### Locating the thickness of a hydrogen-capped film with (001) faces that yields a desired band gap for SiGe (C2/c)

We determine the thickness of a hydrogen-capped film with (001) faces at which SiGe (C2/c) attains a band gap of 2.09 eV to within 0.06 eV, using LDA in SIESTA. Before the calculations, each crystal structure was relaxed with PBEsol. Only the settings 5.6, 8.3, 11.1 and 13.9 Å are admissible for the calculations.

We start at 11.1 Å and obtain 1.14 eV.
With the result below the target and only one point available, a run at 5.6 Å tests the direction. It returns 2.13 eV.
The result is close enough to the target of 2.09 eV, so no further runs are needed.